Question: at which pressure does the product of resistivity and mean free path of AlNi (CsCl type) reach 7.120 ×10⁻¹⁶ Ω m², within 0.007 ×10⁻¹⁶ Ω m²? We answer this with PBEsol calculations in the unnamed code. Runs are only possible at 0, 1.5, 3 and 6 GPa.

The search begins at 0 GPa, with a result of 7.248 ×10⁻¹⁶ Ω m². Run one sat at the edge of the available settings. The value it gave was too high. So the search can only move one way from here. Next up is 1.5 GPa, which gives 7.214 ×10⁻¹⁶ Ω m². A linear estimate from the last two points puts the target near 5.6 GPa. We run 6 GPa, the closest setting. It gives 7.117 ×10⁻¹⁶ Ω m². That is within the tolerance of the target. The search ends here.